A longitudinal speed of sound of 5.5 km/s, to within 0.1 km/s, is the aim of a search among 10 crystals that contain gallium. Candidates are calculated one at a time with PBEsol in the unnamed plane-wave code.

The mean nearest-neighbour distance of each candidate is known from earlier calculations and is listed below.

| candidate | mean nearest-neighbour distance (Å) |
|---|---|
| AlGaO3 (R32) | 1.8965 |
| ZnAlGaSe4 (I-4) | 2.4152 |
| GaN (zinc blende) | 1.9477 |
| MgGaInTe4 (I-4) | 2.6838 |
| GaIn3SbAs3 (Amm2) | 2.6031 |
| YMnGa (P4/nmm) | 2.6631 |
| GaSb (zinc blende) | 2.6463 |
| Ga2InP3 (I-4m2) | 2.3948 |
| LaGa3Rh (I4mm) | 2.5984 |
| Lu6AlGaO12 (R-3) | 2.0309 |

For crystals that contain gallium, a larger mean nearest-neighbour distance has mostly been found together with a lower longitudinal speed of sound. The next candidate is chosen on this basis. As the first candidate, GaN is calculated, and its longitudinal speed of sound comes out as 7.3 km/s. Too high a value is obtained, so the search moves to a larger mean nearest-neighbour distance. For Ga2InP3, with 2.3948 Å, the result is 5.6 km/s. With this result, the search is concluded. This crystal meets the target.